**Finding a target volume per atom among crystals that contain oxygen**

Which of 14 crystals that contain oxygen has a volume per atom of 8.413 Å³, within 0.300 Å³? We calculate the volume per atom with PET-OMat-S in UPET, one candidate at a time.

The table lists the mean atomic mass of each candidate, which we already know.

```
candidate	structure	mean atomic mass (u)
Ca2TiVO6	P4/mmm	27.5
MgZn2CdO4	Amm2	41.4
HfTiPb2O6	I4mm	73.7
K3AuO	Pm-3m	66.1
La2CoO4	I4/mmm	57.2
TaAlO4	P-4m2	45.3
MgCd3O4	Pm	53.2
MgAlInO4	R3m	32.9
CaMoO3	cubic perovskite	36.8
KMoO4	I4_1/a	33.2
Ta3NbO10	Pmm2	56.8
Al2Si2O7	Fd-3m	20.2
Nb3VO8	Cmmm	38.1
V3O2F4	Pmn2_1	29.0
```

The choice follows a trend seen in earlier results for crystals that contain oxygen. Those with a higher mean atomic mass mostly have a larger volume per atom. For CaMoO3, our first candidate, the volume per atom is 12.994 Å³. Since the value lies above the target, we move to a lower mean atomic mass and take Al2Si2O7, at 20.2 u. It yields 8.520 Å³. With this crystal the search is complete after two runs, since it is the one we are looking for.